This search determines the share of Ga replaced by In that gives AlGa3As2P2 (Pm) a volume per atom of 23.5 Å³ within 0.2 Å³. Each run is a rev-vdW-DF2 calculation in CP2K. No runs can be made at settings other than 0, 33.3, 66.7 and 100 %.

The search begins at 66.7 %, which gives 24.9 Å³. A second run at 100 % is needed to establish the direction, since the first value is too high. It gives 26.4 Å³. The linear estimate from the last two runs is about 36 %. The closest setting that can be run is 33.3 %, and it gives 23.5 Å³. This run is within the tolerance. No further settings are tried.